The goal: among 8 crystals that contain selenium, find a minimum direct gap of 0.4 eV. Within 0.1 eV is fine. The minimum direct gap comes from HSE06, run in VASP, candidate by candidate. One thing to know: the crystal structures came from an earlier relaxation with PBEsol.

For each candidate we already know the mean atomic mass. Here it is:

```
candidate,structure,mean atomic mass (u)
CdHg2Se3,P3m1,125.08
Zn5TeSe4,Imm2,77.04
ZrSe2,P4_2/nmc,83.06
Y2Se2O,Pnma,70.35
Zn3Te2Se,Imm2,88.39
PdPtSe4,P2_1/c,102.90
Cd3Hg3TeSe2S3,P31m,110.06
AlAgSe2,I-42d,73.20
```

Earlier results on crystals that contain selenium tell us something. Mean atomic masses and minimum direct gaps mostly move in opposite directions there. A higher mean atomic mass points to a smaller minimum direct gap. That guides the search. For Zn5TeSe4, the minimum direct gap is 2.1 eV. That's our starting point. Too high. So next we want a higher mean atomic mass. That's Cd3Hg3TeSe2S3, at 110.06 u. It gives 0.6 eV. The value is too high, so we move to a higher mean atomic mass. We take CdHg2Se3 (125.08 u) and get 0.3 eV. Good. This is the crystal we wanted.